Picking one of the crystals that contain cadmium by its transverse speed of sound

The search covers 9 crystals that contain cadmium, looking for a transverse speed of sound of 1.782 km/s within 0.030 km/s. I calculated the transverse speed of sound for one candidate at a time, with PBEsol in VASP 6.6.1.

We already have the mean nearest-neighbour distance of each candidate from previous calculations. They are:

```
candidate  structure  mean nearest-neighbour distance (Å)
MgCdSe2          R3m                                 2.59
Cd3Te2S         P3m1                                 2.67
ZnCd3Se4       P-43m                                 2.53
Hf2Cd         I4/mmm                                 3.03
ZnCdTe2        I-42d                                 2.68
CdAu            Pmma                                 2.90
Zn3CdS4        P-43m                                 2.35
Zn3CdSeS3       P3m1                                 2.35
In2CdS4       spinel                                 2.55
```

Earlier results for crystals that contain cadmium show that those with a larger mean nearest-neighbour distance mostly have a lower transverse speed of sound. That gives a sensible way to choose which candidate to try. The search begins with Zn3CdSeS3. Its transverse speed of sound is 2.356 km/s. This is more than the target, which points toward a larger mean nearest-neighbour distance. ZnCdTe2, with 2.68 Å, gives 1.772 km/s. That is close enough to 1.782 km/s, so the search stops with this crystal.